For K2TaNbO6 (P4/mmm), the strain along [100] under uniaxial stress was sought at which the minimum direct gap equalled 1.97 eV to within 0.01 eV. All runs used LDA in the unnamed plane-wave code. Only the settings 0, +1.5, +3 and +4.5 % were available for runs.

The first run, at +4.5 %, gave 1.92 eV. The search started from an end setting, where the value was found to be too low. This left settings on one side only. +3 % followed and yielded 1.94 eV. The result moved toward the target without reaching it. The search continued to +1.5 %, which gave 1.97 eV. The search ended at +1.5 %, where 1.97 eV met the target. It required three runs in all.